For Co2NiRu2Si10 (R3m), the question was at which biaxial strain in the (0001) plane its volume per atom would equal 14.08 Å³, within 0.01 Å³. It was answered with CHGNet 0.3.0 calculations run in the chgnet package. No runs were possible at settings other than 0, +1, +2 and +3 %.

A first run was made at 0 %, giving 13.86 Å³. The value so far was too low. Since stretching a crystal usually gives it more volume, the next run used +1 %, which gave 13.97 Å³. A straight line through the last two runs reached the target at about +2.0 %. The nearest available setting was +2 %, which gave 14.08 Å³. The result matched the target of 14.08 Å³ within the tolerance, and no further runs were made.